# Which of the films with (010) faces has the wanted density of states near the Fermi level

There are 16 films with (010) faces to choose from, and the goal is a density of states near the Fermi level of 0.53 states/eV per atom within 0.03 states/eV per atom. Candidates are calculated in turn with PBE in VASP. The table lists the mean nearest-neighbour distance for each candidate, as obtained in earlier calculations.

| candidate | crystal structure | film | mean nearest-neighbour distance (Å) |
|---|---|---|---|
| CoAuSi2(010) | Pmc2_1 | 12.0 Å | 2.334 |
| NbMnP(010) | Pnma | 7.2 Å | 2.394 |
| TaMo(010) | Cmmm | 14.0 Å | 2.748 |
| VNi2(010) | – | 7 Å, V at the surface | 2.480 |
| HfVO4(010) | Cmmm | 6.7 Å | 1.918 |
| CoCuAg(010) | P2_1/m | 5.4 Å | 2.445 |
| TaNb3Ru4(010) | Cmmm | 12.0 Å | 2.644 |
| HfTiVN3(010) | Imm2 | 6.5 Å | 2.073 |
| Al2CoNi2(010) | Imm2 | 7.0 Å | 2.418 |
| CoNiGe2(010) | Pmc2_1 | 17.9 Å | 2.336 |
| YNi(010) | Pnma | 6.2 Å | 2.622 |
| Ta2VCN2(010) | Amm2 | 18.1 Å | 1.994 |
| W4Mo(010) | Fmmm | 6.7 Å | 2.692 |
| TaW2Mo2(010) | Fmm2 | 4.5 Å | 2.599 |
| Ta3CN2(010) | Ama2 | 4.5 Å | 2.010 |
| Nb2CS(010) | Imm2 | 4.8 Å | 2.244 |

For films with (010) faces, earlier results link a larger mean nearest-neighbour distance to a higher density of states near the Fermi level in most cases. This is used to pick the next candidate.

1. First up is NbMnP(010). Its density of states near the Fermi level comes out at 0.92 states/eV per atom.
2. To bring the value down, the next candidate has a smaller mean nearest-neighbour distance: Ta3CN2(010) (2.010 Å). The result is 0.91 states/eV per atom.
3. Too high. The next candidate is HfVO4(010), whose mean nearest-neighbour distance is smaller at 1.918 Å, and it gives 0.30 states/eV per atom.
4. A straight line through the last two results puts the target at a mean nearest-neighbour distance of about 1.953 Å. Of the remaining candidates, Ta2VCN2(010) comes closest with 1.994 Å, and it gives 0.51 states/eV per atom.

That matches the target within the tolerance, so the search stops with this crystal.